Search over share of Ga replaced by Al for a target distance to the site's neighbours in ZrGa3 (I4/mmm)

Calculations with PET-MAD-S 1.6 in UPET 0.3.1 determine at which share of Ga replaced by Al the distance to the site's neighbours of ZrGa3 (I4/mmm) comes to 2.9008 Å within 0.0005 Å. The available settings are limited to 0, 3.7, 6.67 and 16.67 %.

The first run, at 6.67 %, gives 2.8994 Å. The value falls short of the target. To find the direction, we run a second calculation at 16.67 %, which gives 2.8988 Å. The value moves away from the target. We therefore turn to 3.7 %, on the opposite side, and obtain 2.9007 Å. This lies within the tolerance of the target, and the search ends here.